Which of 14 crystals of space group Pmm2 that contain nitrogen has a shear modulus of 49 GPa, within 7 GPa? We calculate the shear modulus for one candidate at a time, using PET-OMat-S in UPET.

The formation energy of each candidate has been calculated before. These results are collected below.

```
candidate   formation energy (eV/atom)
Y2Sc3In3N8                     -1.0421
In4SbP2N                       -0.0244
NbVN2                          -1.1189
Nb3MoN4                        -0.8515
TaVN2                          -1.1725
VMoN2                          -0.8501
TaCrN2                         -0.8151
WMoN2                          -0.3136
AlGaPN                         -0.5098
AlBAsN                         -0.2060
VWN2                           -0.7859
VCrN2                          -0.9432
Ga6As4PN                       -0.2728
TaVCN                          -0.7349
```

A trend from earlier results guides the choice. Among crystals of space group Pmm2 that contain nitrogen, those whose formation energy is higher mostly have a shear modulus that is lower.

The first candidate is TaVCN, which gives 187 GPa.

Too high. To bring the value down, we move to a higher formation energy. The next candidate is In4SbP2N with -0.0244 eV/atom, and it gives 27 GPa.

Drawing a straight line through the last two results, we expect the target near a formation energy of -0.1221 eV/atom. The closest remaining candidate is AlBAsN at -0.2060 eV/atom, and it gives 49 GPa.

This crystal meets the target of 49 GPa. The search took three runs.